Using PBE in VASP, we look for the thickness of a hydrogen-capped film with (001) faces that brings the electron affinity of SiGe (C2/c) to 3.50 eV, within 0.03 eV. The crystal structures were relaxed beforehand with PBEsol, a different method from the one used for these calculations. You may choose only among 5.6, 8.3, 11.1 and 13.9 Å, since no other settings can be run.

We start at 11.1 Å. This gives 3.68 eV.

We are above the target, but one run cannot tell us the direction. A second run at 8.3 Å gives 3.52 eV.

This meets the tolerance, and the search finishes.